Finding the biaxial strain in the (0001) plane that gives W4SeS7 (P3m1) a target mean nearest-neighbour distance

This search asks which biaxial strain in the (0001) plane gives W4SeS7 (P3m1) a mean nearest-neighbour distance of 2.435 Å, within 0.001 Å. The calculations are done with r2SCAN+rVV10 in the unnamed code. Runs can be done at 0, +0.8, +1.6 and +2.4 %, but not at any setting in between or beyond.

A first calculation at 0 % yields 2.418 Å. Physics helps here: stretching a crystal usually moves its atoms apart. As the current value is too low, we move to +1.6 %. The result is 2.429 Å. Drawing a straight line through the last two points puts the target near +2.47 %, so we run at +2.4 %, the closest setting available, and get 2.435 Å. That meets the target of 2.435 Å. The search is complete after three runs.